We determine the biaxial strain in the (0001) plane for which the minimum direct gap of ZnS (P6_3mc) equals 2.087 eV within 0.007 eV, and we do so by running PBEsol calculations in VASP. The calculations are possible at -0.75, 0, +0.75 and +1.5 % and at no other setting.

We begin with a run at 0 %, which gives 2.122 eV. We are above the target but cannot yet tell which way to go, so we run at -0.75 % as well. This gives 2.132 eV. The last step goes in the wrong direction, so we try +0.75 %, on the other side. This gives 2.084 eV. The result falls within the tolerance, so no further run is needed. If we interpolate between the runs, we find that exactly 2.087 eV lies at about +0.691 %.